**Finding the right volume per atom among crystals of three elements**

Which of 14 crystals of three elements has a volume per atom of 20.1 Å³, to within 0.2 Å³? To find out, the volume per atom is calculated for one candidate at a time with PBE in VASP. For every candidate, the mean atomic mass is known in advance:

```
candidate   structure  mean atomic mass (u)
ZrCoP2         P4/nmm                 53.03
Hf3Si3N8           C2                 52.27
Zr2Co12As7        P-6                 67.34
HfFeAs           Pnma                103.09
TiAl4C4         P-3m1                 22.65
Ta4PBr           P4mm                139.11
FeCoPd2        P4/mmm                 81.90
ZrFe4P2      P4_2/mnm                 53.79
Al3Rh2Ir         Cmmm                 79.83
YAl8Cu4        I4/mmm                 43.00
PrNi3Ge2       P6/mmm                 77.04
YNbO4           P-4m2                 40.97
BiSbO4          P-4m2                 65.79
Zn2AlCu3       P4/mmm                 58.06
```

Among crystals of three elements, a higher mean atomic mass has usually gone hand in hand with a larger volume per atom. That pattern steers the search. The search opens with Zn2AlCu3, and the result is 13.1 Å³. The result falls short, pointing to a crystal with a higher mean atomic mass. We take Ta4PBr, at 139.11 u, and obtain 20.0 Å³. That settles it: this is the crystal that meets the target of 20.1 Å³.